Goal: find which of 12 crystals of three elements has a minimum direct gap of 0.98 eV, within 0.10 eV. We calculate the minimum direct gap one candidate at a time with MS2 in VASP. All geometries had been relaxed with PBE before this step. The candidates with their known mean atomic mass:

\begin{tabular}{lr}
\hline
candidate & mean atomic mass (u) \\
\hline
BaZrO3 (cubic perovskite) & 55.31 \\
MgGeO3 (I4/mcm) & 28.99 \\
MgSiN2 (Pna2\_1) & 20.10 \\
HfGeO4 (Cmmm) & 52.52 \\
TaNbS5 (Pmn2\_1) & 62.02 \\
Al7BN8 (P3m1) & 19.48 \\
Si2GeN4 (P2\_1/m) & 26.40 \\
Cu2ICl (Pmc2\_1) & 72.36 \\
Al2GaN3 (Cm) & 27.62 \\
SrCu2O2 (I4\_1/amd) & 49.34 \\
AgAuF4 (I4/mcm) & 63.47 \\
Ga3InN4 (Pm) & 47.50 \\
\hline
\end{tabular}

Earlier work on crystals of three elements suggests a rule of thumb: where the mean atomic mass is higher, the minimum direct gap is mostly smaller. We follow it here. MgGeO3 goes first and gives 2.46 eV. The last result is above the target, so the search moves to a higher mean atomic mass. SrCu2O2, with 49.34 u, gives 1.96 eV. Too high, so we chose TaNbS5, with a higher mean atomic mass of 62.02 u. It gives 1.14 eV. Linear estimate: a mean atomic mass of about 64.49 u. The nearest remaining candidate is AgAuF4 at 63.47 u, which gives 1.34 eV. Not what the rule of thumb predicted: AgAuF4 is further off. Mean atomic mass isn't everything here. On to the next. Since the value exceeds the target, the next candidate is Cu2ICl, whose mean atomic mass is higher at 72.36 u. Its result is 0.97 eV. That matches 0.98 eV within the tolerance, so this is our crystal.